Candidate crystals of two elements for a prescribed density

Among 17 crystals of two elements, the aim is to find one with a density of 7.7 g/cm³, within 0.3 g/cm³. The density is calculated with MACE-MPA-0 in MACE, one candidate at a time. The mean atomic mass of each candidate needs no new calculation. It is given in the table below.

| candidate | structure | mean atomic mass (u) |
|---|---|---|
| NiAg3 | I4/mmm | 95.58 |
| Zr2Rh | I4/mcm | 95.12 |
| FeGe | P6_3/mmc | 64.24 |
| Be2C | antifluorite | 10.01 |
| Ge5C | Imm2 | 62.53 |
| RuP4 | P-1 | 44.99 |
| Si7Ge | Pm | 33.65 |
| Ni5Pt | P-3m1 | 81.42 |
| Li3Pd | Cu3Au type | 31.81 |
| Ti4C3 | R3m | 32.50 |
| NbAs2 | C2/m | 80.92 |
| Li3As | P6_3/mmc | 23.94 |
| VPd3 | I4/mmm | 92.55 |
| CsZn2 | cubic Laves | 87.89 |
| MoSi2 | I4/mmm | 50.71 |
| VN | NiAs type | 32.47 |
| CeSi | Pnma | 84.10 |

Earlier work on crystals of two elements links the mean atomic mass to the density. Where the mean atomic mass is higher, the density is mostly higher as well. This guides the selection.

For the first candidate, NiAg3, the density is 9.8 g/cm³. The result is above the target. Moving to a lower mean atomic mass leads to NbAs2, whose mean atomic mass is 80.92 u. The calculation gives 7.4 g/cm³. With this result the sought crystal is found. The search is complete.